We have 11 crystals that contain silver. We want one with a band gap of 2.93 eV, give or take 0.10 eV. Each candidate is calculated in turn with vdW-DF-cx in VASP 6.6.1. These calculations use structures that were relaxed with r2SCAN. The candidates and their known mean atomic mass:

```
candidate           mean atomic mass (u)
AlNi2AgTe4 (I-42m)                    95
Ca2AlAgTe4 (I-42m)                    91
Y2MgAg2Sn (P3m1)                      89
Ag2BiO3 (Pnn2)                        79
AgC2N3 (Cmcm)                         29
YAgSn (P6_3mc)                       105
AlCu2AgTe4 (I-42m)                    97
GaCd2AgSe4 (I-42m)                    90
NaBeAgF4 (P6_3)                       31
CoCuAgSn (Pmmm)                       87
AlCd2AgSe4 (I-42m)                    84
```

Earlier results for crystals that contain silver show a trend. Those with a higher mean atomic mass mostly have a smaller band gap. We use this to guide the choice.

1. Starting with NaBeAgF4, we obtain 2.61 eV.
2. We are below the target. We pick a crystal with a lower mean atomic mass. That is AgC2N3, with 29 u, and it gives 2.92 eV.

This is the crystal we wanted. No further candidates are needed.